### Crystals of space group P3m1 selected by their minimum direct gap

Using SCAN in GPAW, we calculate the minimum direct gap of 12 crystals of space group P3m1 one at a time until one reaches 2.7 eV, within 0.1 eV.

For each candidate, the table below lists the volume per atom obtained in earlier calculations.

| candidate | volume per atom (Å³) |
|---|---|
| ScInN2 | 14.837 |
| Al3AsP2 | 21.230 |
| InBN2 | 10.424 |
| GaBN2 | 8.806 |
| Zn2Be2SeS3 | 17.662 |
| GaAlAs2 | 22.835 |
| Cd2TeS | 29.615 |
| AlBN2 | 8.203 |
| LiAlO2 | 9.983 |
| AlGaIn2N4 | 13.192 |
| GaAlP2 | 20.502 |
| ZnCdTe2 | 31.156 |

The choice of candidates is guided by earlier results for crystals of space group P3m1, in which a larger volume per atom usually came with a smaller minimum direct gap.

We begin with AlBN2, for which the calculation gives 5.6 eV. Being above the target, this result leads us to GaAlAs2, which has a larger volume per atom of 22.835 Å³. The calculation returns 1.1 eV. Fitting a straight line to the last two results places the target at a volume per atom of about 17.633 Å³. Among those left, Zn2Be2SeS3 with 17.662 Å³ comes closest, and the calculation returns 2.8 eV. The search thus ends with this crystal, which matches the target of 2.7 eV within the tolerance. In total it took three runs.